Which biaxial strain in the (001) plane brings Hf2Ti3N5 (C2/m) to the wanted density?

Our target is a density of 9.06 g/cm³ for Hf2Ti3N5 (C2/m), within 0.01 g/cm³. We vary the biaxial strain in the (001) plane and calculate each setting with SevenNet-0 in SevenNet. At present the workflow accepts just the settings -2.4, -1.6, -0.8 and 0 %.

The first run, at 0 %, gives 8.99 g/cm³. The last run leaves the value too low. It is known that stretching a crystal usually lowers its density. Accordingly, the next run takes -1.6 %, giving 9.15 g/cm³. The last two runs define a straight line that meets the target at roughly -0.70 %. We take -0.8 %, the nearest available setting, and obtain 9.06 g/cm³. This is within the tolerance, so the search ends.

The next table summarizes all runs described above, in the order in which we carried them out.

```
strain (%)  density (g/cm³)
0                      8.99
-1.6                   9.15
-0.8                   9.06
```